## Screening crystals that contain oxygen for a target elastic constant C11

Among 12 crystals that contain oxygen, we search for one with an elastic constant C11 of 236 GPa, within 10 GPa. Candidates are calculated one at a time with SevenNet-l3i5+D3(BJ) in SevenNet. From earlier calculations, the candidates have the following volumes per atom.

\begin{tabular}{lrr}
\hline
candidate & structure & volume per atom (Å³) \\
\hline
MgHf2CdO6 & R3 & 12.294 \\
RbTlO & P4/nmm & 31.899 \\
MgScGaO4 & R3m & 11.362 \\
Ba5Ta2Nb2O15 & P-3m1 & 14.611 \\
RbNaI2O8 & R-3m & 17.476 \\
SiGeSn2O8 & I-4 & 10.252 \\
LaAgSeO & P3m1 & 23.113 \\
Ca2TiMnO6 & P4/mmm & 11.107 \\
KLiTa2O6 & R3 & 12.385 \\
YAl3O6 & R3 & 9.692 \\
ScAl2InO6 & P-3m1 & 10.718 \\
Ba2HgB2O6 & R-3m & 14.421 \\
\hline
\end{tabular}

Among crystals that contain oxygen, a larger volume per atom has mostly gone with a lower elastic constant C11 in earlier results. The search uses this as a guide.

1. The elastic constant C11 of Ca2TiMnO6, the first candidate, comes out as 297 GPa.
2. The value is above the target. A candidate with a larger volume per atom, Ba5Ta2Nb2O15 at 14.611 Å³, gives 221 GPa.
3. A straight line through the last two results puts the target at a volume per atom of about 13.919 Å³. Of those left, Ba2HgB2O6 comes nearest (14.421 Å³) and gives 158 GPa.
4. The rule of thumb fails for Ba2HgB2O6, whose result moved away from the target. So the volume per atom alone does not determine the outcome. The search continues. Since the value falls short of the target, MgScGaO4 follows, with a smaller volume per atom (11.362 Å³) and a result of 240 GPa.

The result is within tolerance, and the search ends with this crystal after four runs.